# Progress on finding the biaxial strain in the (110) plane that gives ZrHf3O8 (P-4m2) the wanted volume per atom

At what biaxial strain in the (110) plane does the volume per atom of ZrHf3O8 (P-4m2) come to 11.204 Å³, within 0.030 Å³? To answer this, we ran calculations with PET-OMAD-S in UPET at a sequence of settings. The calculations could only be carried out at 0, +1, +2 and +3 %, so the answer has to be read from these settings.

The search opened with a run at 0 %, which gave 10.919 Å³. The value obtained so far was too low, and since stretching a crystal usually gives it more volume, the search moved to +2 %, which gave 11.270 Å³.

The results at 0 % and +2 % lie on either side of the target, so we continued at +1 %, between them, obtaining 11.097 Å³. With the neighbouring settings +1 % and +2 % bracketing the target of 11.204 Å³ but neither result within the tolerance, the search concluded without success. Of the two, +2 % came nearest, at 11.270 Å³. Linear interpolation between them gives an estimate of about +1.6 %.